Finding the share of In replaced by Y that gives In2O3 (R-3c) a chosen volume per atom

At which share of In replaced by Y does In2O3 (R-3c) have a volume per atom of 14.58 Å³, within 0.09 Å³? Calculations with MACE-MPA-0 in MACE 0.3.16 provide the answer. It is worth keeping in mind that the runs are limited to a fixed set of settings, namely 0, 25, 50, 75 and 100 %.

The first run, at 50 %, gives 14.12 Å³. We are below the target, and with only one run the way forward is not clear. At 0 % the value is 13.24 Å³. The linear estimate from the last two runs is about 76 %. The nearest available setting is 75 %, and there the value is 14.56 Å³. This result is close enough to the target of 14.58 Å³, and the search stops after three runs.

Each run mentioned above appears in the table that follows, in the sequence in which it was carried out.

```
share replaced (%)	volume per atom (Å³)
50	14.12
0	13.24
75	14.56
```